# Selecting a crystal from crystals that contain aluminium by its formation energy

The target is a formation energy of -1.557 eV/atom, within 0.100 eV/atom, and the candidates are 11 crystals that contain aluminium. Calculations with PBEsol in Quantum ESPRESSO 7.5 are run for one candidate after another.

Previous calculations have determined the volume per atom of each candidate. These values are collected in the table below.

| candidate | volume per atom (Å³) |
|---|---|
| AlIn3SbP3 (Pmm2) | 26.1 |
| Al2Cu (P2/m) | 14.1 |
| La2AlRuO6 (P4/mmm) | 11.4 |
| ZnAlGa3CdO8 (R3m) | 10.7 |
| Al2O3 (Cmcm) | 8.1 |
| SrAl2Si2 (P-3m1) | 22.1 |
| ScAl2InS6 (Cm) | 20.4 |
| AlGaInN3 (P2_1) | 12.2 |
| Ti3Ta3Al2C4 (P-3m1) | 12.7 |
| YSc4AlGaN7 (Cm) | 11.1 |
| Al4SbAsP2 (Cm) | 23.0 |

Among crystals that contain aluminium, a larger volume per atom has mostly gone with a higher formation energy in earlier results. This trend guides the choice of candidates.

For the first candidate, Al4SbAsP2, the calculation gives -0.393 eV/atom. Because the value is too high, the search turns to Al2Cu, which has a smaller volume per atom (14.1 Å³). The calculation gives -0.092 eV/atom. The calculation for Al2Cu did not follow the rule of thumb and moved away from the target. This means the volume per atom does not account for everything, and further candidates are tried. Because the value is too high, the search turns to Al2O3, which has a smaller volume per atom (8.1 Å³). The calculation gives -2.857 eV/atom. The last two results, joined by a straight line, meet the target at a volume per atom of about 10.9 Å³. Of the remaining crystals, YSc4AlGaN7 (11.1 Å³) is closest. It gives -1.596 eV/atom. The search is complete after four runs, because this crystal matches the target within the tolerance.